I looked for the pressure at which the minimum direct gap of Se2C (rutile) comes to 1.507 eV, within 0.040 eV, using LDA in GPAW. The crystal structures had been relaxed with HSE06+D3 before these calculations. We can only run the calculations at 0, 1, 2, 3 and 4 GPa.

Starting at 0 GPa gives 2.358 eV.
With the first run at the limit of the range giving a value that was too high, every remaining setting lies on one side of it. Next in line was 2 GPa, which gave 1.768 eV.
A straight line through the last two runs reaches the target at about 2.9 GPa. The nearest available setting is 3 GPa, which gives 1.639 eV.
The last two runs give a linear estimate of about 4.0 GPa. The next run is at 4 GPa, the nearest setting, and gives 1.532 eV.
The result is within the tolerance. The search is finished after four runs.